Which thickness of a film with (110) faces brings the density of states near the Fermi level of AlCo (CsCl type) to 0.479 states/eV per atom, within 0.020 states/eV per atom? WC calculations in FLEUR MaX-R8.1 give the answer. The structures were relaxed beforehand with LDA, a different method. We can run at 5.9, 7.9, 9.9 and 11.9 Å only.

The first run, at 5.9 Å, gives 0.809 states/eV per atom. Because the first run already sits at the end of the available range and its result is too high, the search continues on the one remaining side with 9.9 Å, which yields 0.555 states/eV per atom. The last step went the right way but not far enough, so the next run goes further, to 11.9 Å: 0.471 states/eV per atom. The result is within tolerance, which ends the search after three runs.

The table lists every run from this page in the order it was made.

```json
[
  {"thickness (Å)": 5.9, "DOS within 0.2 eV of the Fermi level (states/eV per atom)": 0.809},
  {"thickness (Å)": 9.9, "DOS within 0.2 eV of the Fermi level (states/eV per atom)": 0.555},
  {"thickness (Å)": 11.9, "DOS within 0.2 eV of the Fermi level (states/eV per atom)": 0.471}
]
```